**Looking among point defects in crystals that contain molybdenum for a given substitution energy**

We want to find, among 10 point defects in crystals that contain molybdenum, a crystal whose substitution energy is 0.71 eV, allowing 0.08 eV. The substitution energy is calculated for one candidate after another with rVV10 in the unnamed plane-wave code. Earlier calculations give the change in volume per atom of each candidate, as listed below.

| candidate | crystal structure | defect | change in volume (%) |
|---|---|---|---|
| TaWMo2S8 | Pmm2 | Cl-doped, cell of 24 atoms | −1.0 |
| MoSeS | P-6m2 | As-doped, cell of 24 atoms | −0.3 |
| MoSe2 | P6_3/mmc | Pd-doped, cell of 24 atoms | 1.1 |
| W3MoSe8 | P-6m2 | I-doped, cell of 48 atoms | 0.8 |
| WMoTe4 | P-6m2 | Bi-doped, cell of 24 atoms | 0.0 |
| W3MoTe4Se4 | Pm | As-doped, cell of 24 atoms | −3.2 |
| Mo2Te3Se | P3m1 | Bi-doped, cell of 36 atoms | −0.1 |
| MoS2 | R3m | Sb-doped, cell of 48 atoms | 0.9 |
| WMoO6 | Pm | F-doped, +3% biaxial strain in the (001) plane, cell of 32 atoms | 0.5 |
| WMoS4 | P-6m2 | As-doped, cell of 24 atoms | 0.3 |

For point defects in crystals that contain molybdenum, earlier results suggest that where the change in volume per atom is larger, the substitution energy is mostly higher as well. That points us toward the next candidate.

First we calculate As-doped WMoS4 and obtain 2.14 eV.

We are above the target, so we move to a smaller change in volume per atom and take Cl-doped TaWMo2S8 (−1.0 %). The result is 0.71 eV.

Cl-doped TaWMo2S8 meets the target with 0.71 eV, after two runs.